Which crystal has a mean nearest-neighbour distance of 2.932 Å, within 0.020 Å? There are 10 crystals that contain selenium to choose from. We calculate the mean nearest-neighbour distance for one at a time, with PBE+D3(BJ) in VASP. We start from the mean atomic mass, which is known for all candidates:

| candidate | mean atomic mass (u) |
|---|---|
| SeCl4 (P2_12_12_1) | 44.2 |
| CuSe (P6_3/mmc) | 71.3 |
| InBiSbAsTe5Se (Pm) | 123.7 |
| Ti2SeS3 (P3m1) | 45.1 |
| NbMo3Te4Se4 (P3m1) | 100.6 |
| Ga4TeSe2S (P3m1) | 74.6 |
| W2Sn2SeS7 (Cm) | 75.7 |
| ZnSnTeSe (R3m) | 97.7 |
| SnSb2Te2Se2 (R3m) | 110.8 |
| VBiSe2O2 (P-6m2) | 75.0 |

Among crystals that contain selenium, a higher mean atomic mass mostly goes with a larger mean nearest-neighbour distance. This is known from earlier results, and it guides our choice.

Start with CuSe. Its mean nearest-neighbour distance is 2.357 Å. The value is below the target. The next candidate should have a higher mean atomic mass. We take InBiSbAsTe5Se, whose mean atomic mass is 123.7 u. The result is 2.922 Å. This crystal meets the target of 2.932 Å. We stop after two runs.